The goal is to find the pressure that gives ZrNi2Si2 (I4/mmm) a bulk modulus of 218.9 GPa, within 2.0 GPa. Calculations with PBEsol in VASP are used for this. We were limited to runs at 0, 2.5, 5 and 7.5 GPa.

The first calculation is at 0 GPa. The result is 185.3 GPa.
The first result, taken at the outermost setting, was under the target. The search can only move one way from there, so 2.5 GPa followed, giving 195.9 GPa.
The last two runs define a straight line. This line reaches the target at roughly 7.9 GPa. The run at the nearest setting, 7.5 GPa, gives 217.5 GPa.
This value is close enough to 218.9 GPa. No further runs are needed.